Matching a target elastic constant C12 within a set of crystals of space group I-4m2

Here we search among 11 crystals of space group I-4m2 for a crystal with an elastic constant C12 of 38.17 GPa, give or take 3.00 GPa. Each candidate is calculated separately with PET-OMAD-S in UPET 0.3.1. For each candidate we also know the volume per atom from previous calculations. These values are collected in the following table.

| candidate | volume per atom (Å³) |
|---|---|
| AlGa2Sb3 | 28.72 |
| Si4Ge5Sn | 22.52 |
| Ga2InSb3 | 30.48 |
| NbWMo2Si8 | 13.57 |
| AlGa2SbAs2 | 24.63 |
| KNaPdH4 | 15.70 |
| GaIn2SbAs2 | 28.30 |
| VMoC | 11.59 |
| CdHg2S3 | 25.12 |
| Si3Sn2C | 20.07 |
| VWMo2Si8 | 13.12 |

For crystals of space group I-4m2, earlier results suggest that a larger volume per atom usually goes together with a lower elastic constant C12. This gives us a useful hint about which candidate to try next.

1. For Ga2InSb3, the first candidate, the result is 18.24 GPa.
2. This is too low, so we next try a crystal with a smaller volume per atom: AlGa2Sb3, whose volume per atom is 28.72 Å³. It gives 18.59 GPa.
3. To bring the value up toward the target, we pick a crystal with a smaller volume per atom, namely CdHg2S3 with 25.12 Å³. It yields 38.84 GPa.

This crystal therefore meets the target of 38.17 GPa within the tolerance, and the search stops after three runs.